Task: find the strain along [001] under uniaxial stress that gives Cu3Pt (Cu3Au type) a volume per atom of 12.333 Å³, within 0.004 Å³. The answer comes from PBEsol calculations done in VASP 6.6.1. Runs can only be done at -1.2, 0, +1.2 and +2.4 %.

The first setting is 0 %, and it gives 12.357 Å³. So far the result is too high. It is known that stretching a crystal usually gives it more volume. This points to -1.2 % as the next setting, which gives 12.334 Å³. This is within the tolerance, and the search ends after two runs.